Finding the biaxial strain in the (10-10) plane at which ZrMoN2 (R-3m) has the wanted density

For ZrMoN2 (R-3m), the task is to tune the biaxial strain in the (10-10) plane until the density is 8.01 g/cm³, within 0.01 g/cm³. Each setting is calculated with PBE in CP2K. Only the settings -1.5, -0.75, 0, +0.75 and +1.5 % are available for runs.

A first run at -1.5 % yields 8.15 g/cm³. Our current value was too high. Physics helps here: stretching a crystal usually lowers its density. That fixes the side of the next setting, 0 %, and the run there gave 8.06 g/cm³. Taking a straight line through the last two runs, we expect the target near +0.83 %. The run at +0.75 %, the nearest setting available, gives 8.01 g/cm³. This result is inside the tolerance, so the search is complete.